Among 9 crystals of space group R3m, one with a volume per atom of 9.43 Å³, within 0.60 Å³, is sought. Calculations use LAK in VASP 6.6.1, one candidate per run.

Each candidate's mean atomic mass is known in advance:

| candidate | mean atomic mass (u) |
|---|---|
| MgAl2O4 | 20 |
| RbBrO3 | 43 |
| HfSnO3 | 69 |
| CdHg3S4 | 105 |
| LiAlSe2 | 48 |
| AlIn4As5 | 86 |
| Hf2Ti2WC5 | 70 |
| Al2AsP | 40 |
| ZnCdSe2 | 84 |

The choice is guided by earlier results for crystals of space group R3m: where the mean atomic mass is higher, the volume per atom is mostly larger as well.

The first candidate is AlIn4As5, with a volume per atom of 28.64 Å³. MgAl2O4 follows, chosen for its lower mean atomic mass of 20 u. Result: 9.44 Å³. This is close enough to 9.43 Å³. The crystal sought has been found after two runs.